# Selection of a crystal from crystals of space group Cmmm by its density

Among 9 crystals of space group Cmmm, one with a density of 4.91 g/cm³ is sought. The tolerance is 0.20 g/cm³. Calculations use PBE+rVV10L in VASP and cover one candidate per run. The following table gives each candidate with its mean atomic mass, known beforehand.

```
candidate	mean atomic mass (u)
ZrHf	134.86
V3Mn	51.94
TiSi	37.98
HfTa	179.72
CuSbF4	43.55
NbAg	100.39
HfTi	113.18
Sc4AlInN6	33.81
ScHf	111.72
```

Earlier results for crystals of space group Cmmm show a trend. Those with a higher mean atomic mass mostly have a higher density. This guides the choice of candidates.

The first calculation is for NbAg. The result is 9.53 g/cm³. The value lies above the target. So the next candidate should have a lower mean atomic mass. Sc4AlInN6 is chosen, at 33.81 u. Its result is 4.97 g/cm³. The condition is fulfilled by this crystal. No further candidates are examined.